Ionisation energy of sheets that contain molybdenum: screening for a target value

A crystal with an ionisation energy of 5.83 eV (tolerance 0.20 eV) is sought among 13 sheets that contain molybdenum. Each candidate is calculated in turn, using r2SCAN in VASP 6.6.1.

The band gap of each candidate, taken from earlier calculations, is listed below.

| candidate | band gap (eV) |
|---|---|
| W2MoTe4Se2 | 1.2 |
| Mo2TeSe2S | 1.5 |
| ZrMo2O8 | 3.7 |
| WMo2Se6 | 1.5 |
| CdMoSO6 | 3.3 |
| W2MoTe2Se2S2 | 1.5 |
| WMoTe3S | 1.1 |
| ZnMoTeO6 | 3.4 |
| Mo2TeSe3 | 1.4 |
| W2MoS6 | 1.7 |
| CuMoTeO6 | 0.7 |
| MoO3 | 2.0 |
| W2MoSe2S4 | 1.7 |

For sheets that contain molybdenum, a larger band gap has mostly been found together with a higher ionisation energy in earlier results. The next candidate was selected on this basis.

The search begins with Mo2TeSe3, which gives 5.36 eV.

The value falls short of the target. A larger band gap is chosen, that of W2MoS6 (1.7 eV), giving 5.96 eV.

This result meets the target of 5.83 eV, so the crystal sought has been found, after two runs.